Take LaPt3B (P6/mmm). Which biaxial strain in the (0001) plane gives it an in-plane stress of -4.7 GPa, to within 0.4 GPa? We'll find out by running PBE in SIESTA. Runs are possible at -1.6, -0.8, +0.8 and +1.6 %. That's the full list.

We start at +0.8 %. That gives 2.0 GPa.

Our value is too high. Because more stretching needs more tensile stress, the next step is -1.6 %. It gives -4.5 GPa.

That is inside the tolerance. We end the search after two runs.